Finding a crystal with a given electron affinity among films with (110) faces

We are looking for an electron affinity of 3.95 eV, within 0.08 eV, among 9 films with (110) faces. The electron affinity is calculated for one crystal at a time, with r2SCAN in VASP 6.6.1. Keep in mind that the geometries come from an earlier relaxation with PBEsol. From earlier calculations we already know the band gap of every candidate:

| candidate | crystal structure | film | band gap (eV) |
|---|---|---|---|
| Si(110) | Ia-3 | 4.7 Å, H-capped | 2.3 |
| LiAsSe2(110) | C2/m | 16.2 Å | 0.3 |
| Ba2YNbO6(110) | – | 9 Å, O at the surface | 2.8 |
| TiO2(110) | I4_1/amd | 6.7 Å | 2.6 |
| HfPtSn2Te8(110) | – | 11 Å, Hf at the surface | 0.4 |
| SrO(110) | rock salt | 9.1 Å | 2.1 |
| PtI2(110) | P2_1/c | 10.3 Å | 0.7 |
| AgGaS2(110) | I-42d | 10.0 Å | 2.1 |
| Cd2As2SeO6(110) | – | 11 Å, Se at the surface | 2.1 |

This trend holds for films with (110) faces in earlier results: a larger band gap mostly comes with a smaller electron affinity. It helps us decide which candidate to try.

The first candidate is Cd2As2SeO6(110). Its electron affinity comes out as 4.57 eV. That's above the target. Next is TiO2(110), whose band gap is larger at 2.6 eV, and it gives 4.23 eV. Since the result exceeds the target, the next candidate has a larger band gap. This is Ba2YNbO6(110) (2.8 eV), which gives 2.74 eV. The search ends without finding a suitable crystal. By our rule and the values computed so far, the band gap should lie between 2.6 eV and 2.8 eV, yet none of the remaining candidates falls there. The closest result was for TiO2(110), which gave 4.23 eV.